## The biaxial strain in the (110) plane at which BN (zinc blende) reaches a given volume per atom

The question here is what biaxial strain in the (110) plane brings the volume per atom of BN (zinc blende) to 6.068 Å³, within 0.020 Å³. Runs with PBEsol in Quantum ESPRESSO 7.5 are used to find it. The data set contains runs for 0, +1, +2 and +3 %, and for no other settings.

The first setting tried is +3 %, and the result is 6.188 Å³. We know that stretching a crystal usually gives it more volume. With the value so far too high, the next run is placed at +2 %. It gives 6.080 Å³. This is within the tolerance, and the search ends after two runs.